### Search for the pressure at which RhSn (P2_13) reaches a target mean nearest-neighbour distance

It is to be determined at which pressure the mean nearest-neighbour distance of RhSn (P2_13) reaches 2.6747 Å, within 0.0008 Å. This is answered by calculations with PET-OMAD-S in UPET. No setting other than 0, 1.5, 3 and 4.5 GPa can be used in a run.

A first calculation at 0 GPa yields 2.6860 Å.

Because pressure usually brings the atoms closer together and the current value is too high, 1.5 GPa is chosen for the next run. It yields 2.6804 Å.

The last two runs are joined by a straight line, which meets the target at roughly 3.0 GPa. A run at 3 GPa, the nearest available setting, yields 2.6749 Å.

This is within the tolerance around the target of 2.6747 Å, and the search is ended after three runs.